Search among crystals that contain copper for a given maximum zone-centre phonon frequency without LO shift

This entry seeks a crystal with a maximum zone-centre phonon frequency without LO shift of 370.48 cm⁻¹, within 7.00 cm⁻¹, among 14 crystals that contain copper. Each candidate is calculated in turn with PBEsol, using the unnamed plane-wave code.

Earlier calculations give the mean nearest-neighbour distance of every candidate, as set out in the following table.

```
candidate           mean nearest-neighbour distance (Å)
Al2CuAg (Heusler)                                2.6671
Al3Cu2Ag (P4/mmm)                                2.6159
BaCuGe3 (I4mm)                                   2.6733
Al2NiCu (Heusler)                                2.5136
Cu6TeSeS4 (P3m1)                                 2.2449
LaCuO2 (R-3m)                                    1.9475
Al3NiCuRu (Amm2)                                 2.4539
Al5Cu (I4/mcm)                                   2.5715
Al3NiCuRh (Cmcm)                                 2.4603
Al12CuRu (Amm2)                                  2.5581
AlGaCu2Se4 (I-4)                                 2.3944
MgCu4P2 (P4_2/mnm)                               2.3387
SrCuTeF (P4/nmm)                                 2.5591
CuAgRhIr (P3m1)                                  2.6435
```

Earlier results for crystals that contain copper show that those with a larger mean nearest-neighbour distance mostly have a lower maximum zone-centre phonon frequency without LO shift. This guides the choice of candidate.

The search begins with CuAgRhIr, which gives 242.52 cm⁻¹.

The result falls short of the target. The next candidate is therefore AlGaCu2Se4, whose mean nearest-neighbour distance is smaller at 2.3944 Å, and it yields 342.20 cm⁻¹.

Linear estimation from the last two results points to a mean nearest-neighbour distance near 2.3237 Å. MgCu4P2, whose mean nearest-neighbour distance is 2.3387 Å, is the closest left, and it gives 369.78 cm⁻¹.

The result falls within the tolerance of the target, so this is the crystal being sought.